Out of 10 crystals of space group R3m, we look for one with a minimum direct gap of 1.63 eV, within 0.10 eV, and compute the minimum direct gap one candidate at a time with r2SCAN in VASP. We know the formation energy of every candidate from earlier calculations. The table shows them.

| candidate | formation energy (eV/atom) |
|---|---|
| ZnSiN2 | -0.6692 |
| ZnAl3GaCdO8 | -2.6019 |
| In5AsP4 | -0.3707 |
| Si7Ge | 0.0053 |
| Al4InP4N | -0.5859 |
| ZnAlPS | -0.8751 |
| AlB4N5 | -1.1664 |
| Sc2CdO4 | -3.0093 |
| NaAuBrCl | -0.9462 |
| Zn3CdSe3S | -0.8300 |

Earlier results for crystals of space group R3m show that those with a higher formation energy mostly have a smaller minimum direct gap. We use that to pick which candidate to try.

Our first calculation, for Sc2CdO4, gives a minimum direct gap of 2.68 eV. That is too high, so we pick a crystal with a higher formation energy: AlB4N5, at -1.1664 eV/atom, which gives 4.67 eV. With AlB4N5, we move further from the target instead of closer. So formation energy doesn't decide everything, and we go on. Since we're above the target, we try Si7Ge, with its higher formation energy of 0.0053 eV/atom. It gives 1.65 eV. Si7Ge gives 1.65 eV, which meets the target of 1.63 eV after three runs.